We look for the share of P replaced by As that gives Au4Pb2SbP3 (Cm) a volume per atom of 24.548 Å³, within 0.100 Å³, using PBEsol calculations in VASP 6.6.1. You may choose from 0, 33.3, 66.7 and 100 %, and no other settings are possible.

Starting at 0 %, the result is 22.768 Å³. Since the starting setting was an extreme one and its result came out too low, the search can only move in one direction. Trying 66.7 % gives 24.560 Å³. This meets the target: at 66.7 % the value is 24.560 Å³, close enough to 24.548 Å³, after two runs in total.